The task: find the pressure at which HfO2 (Pca2_1) has a density of 10.82 g/cm³, give or take 0.02 g/cm³. Calculations with PBEsol, run in VASP, will answer it. Keep in mind that runs can only be done at the following settings: 0, 2.5, 5, 7.5 and 10 GPa.

The first calculation, at 10 GPa, gives 11.15 g/cm³. So far the value is too high. Since pressure raises the density, the next setting should lie on the side this points to, so we try 5 GPa. It gives 10.93 g/cm³. From the last two runs, a linear estimate puts the target at roughly 2.5 GPa. We take 2.5 GPa, the nearest available setting, and obtain 10.82 g/cm³. This result is close enough to the target of 10.82 g/cm³, and the search stops here after three runs.